In this example we search among 14 crystals of space group Pm-3m. The goal is a linear thermal expansion coefficient at 300 K of 22 ×10⁻⁶/K, within 1 ×10⁻⁶/K. We run PET-OMAD-S calculations in UPET 0.3.1, one candidate after another. Earlier calculations give the Debye temperature of each candidate. The table below lists these values.

| candidate | elastic Debye temperature (K) |
|---|---|
| HfTa3C4 | 498 |
| Mg8GePb3 | 262 |
| Sc3PbB | 411 |
| Rb4ICl3 | 152 |
| LaY3S4 | 314 |
| Sn3PbTe4 | 182 |
| Sr3SnO | 296 |
| ZrHf3C4 | 523 |
| Li8TeS3 | 431 |
| Sc3GaO | 488 |
| ZrTi3C4 | 765 |
| CdNi3C | 433 |
| Li8SeS3 | 501 |
| Sc4Bi3Sb | 245 |

Earlier results for crystals of space group Pm-3m show a trend. Those with a higher Debye temperature mostly have a smaller linear thermal expansion coefficient at 300 K. We use this to guide our choice. The first candidate is HfTa3C4. Its linear thermal expansion coefficient at 300 K comes out as 6 ×10⁻⁶/K. The result is below what we want. We turn to Mg8GePb3, which has a lower Debye temperature of 262 K. Its calculation gives 16 ×10⁻⁶/K. The value lies below the target. The next candidate should have a lower Debye temperature. Sn3PbTe4 has 182 K, and it gives 22 ×10⁻⁶/K. This crystal fits. The search is over.